## Finding the pressure that gives Si2Ge5Sn (R3m) a chosen volume per atom

For Si2Ge5Sn (R3m), the question is at which pressure the volume per atom reaches 22.90 Å³, within 0.08 Å³. Calculations with PBE in VASP answer it one run at a time. The calculations can only be carried out at a fixed set of settings, namely 0, 1.5, 3 and 4.5 GPa.

At 0 GPa, the starting point, the result is 24.39 Å³. It is known that pressure lowers the volume per atom. Because the result obtained so far is too high, the next run uses 1.5 GPa, and it yields 23.82 Å³. Drawing a straight line through the two most recent results points to about 3.9 GPa. We take the closest setting, 4.5 GPa, and get 22.87 Å³. That result lies within the tolerance, and the search ends here, after three runs.